The aim was a band gap of 1.92 eV for NbNO (I4_1md), within 0.01 eV, by varying the thickness of a film with (110) faces. Calculations used PBE in VASP. Only 5.6, 7, 8.4 and 9.7 Å are available as settings for the runs.

The first run, at 7 Å, gives 1.85 eV.

Since the result is too low, we tried 5.6 Å to see the trend. It gives 1.92 eV. The result is close enough to 1.92 eV, so no further runs were needed.